This section looks for the strain along [100] under uniaxial stress that brings the volume per atom of LaLu2YO6 (Pm) to 14.062 Å³ within 0.010 Å³. Each run is a PBE calculation in GPAW 26.7.0. The settings we are able to run are -2, -1, 0, +1 and +2 %, and no others.

We start at -2 % and get 14.037 Å³. We know that stretching a crystal usually gives it more volume. With the current value too low, that points towards -1 %, and the run there gives 14.102 Å³. Here the search runs out of settings. 14.062 Å³ lies between what -2 % and -1 % give, but both results are outside the tolerance. The nearer one comes from -2 %, with 14.037 Å³. A straight line between the two results suggests about -1.6 % as the setting that would reach the target.